Biaxial strain in the (001) plane as a route to a target density in Si2N2O (Cmc2_1)

For Si2N2O (Cmc2_1), the aim is a density of 2.68 g/cm³, within 0.01 g/cm³, and the biaxial strain in the (001) plane needed for it is sought through calculations with MACE-MPA-0 in MACE. Runs could be performed at 0, +1, +2 and +3 % and at no other settings.

A first calculation at 0 % gives 2.73 g/cm³. Here the value was too high, and stretching a crystal usually lowers its density. The next setting chosen on that basis was +1 %, giving 2.68 g/cm³. Since this is within the tolerance of the target value, the search was complete after two runs.